The aim here is a strain normal to the plane of 1.05 % for AlAs (zinc blende), accurate to 0.10 %, and the setting to vary is the biaxial strain in the (111) plane. All runs use MS2 in GPAW 26.7.0. We should keep in mind that runs can only be made at the following settings: -2, -1, +1 and +2 %.

The first calculation is done at +2 %. It gives -0.97 %.

The value so far is too low. Since a crystal that is stretched in a plane usually gets thinner across it, the next setting should lie on the side this indicates, and so we take +1 %, which gives -0.50 %.

The straight line through the two most recent results crosses the target close to -2.3 %. So we run at -2 %, the nearest setting, and get 1.04 %.

The value at -2 %, 1.04 %, meets the target of 1.05 %, so we stop after three runs.